## Search over strain along [0001] under uniaxial stress for a wanted volume per atom of MgZnO2 (R-3m)

This search looked for the strain along [0001] under uniaxial stress that brought the volume per atom of MgZnO2 (R-3m) to 9.289 Å³, with a tolerance of 0.005 Å³, using rigid-ion Morse in LAMMPS 22 Jul 2025. The set of settings at which runs could be made was restricted to -2.25, -1.5, -0.75 and 0 %.

At -2.25 %, the first run gave 9.181 Å³. The run left the value too low. As stretching a crystal usually gives it more volume, the setting was moved to -1.5 %, and the result was 9.215 Å³.

Following a straight line through the last two points, the target was expected at about +0.13 %. The next run, at 0 %, gave 9.286 Å³. This was within the tolerance of the target, and the search ended after three runs.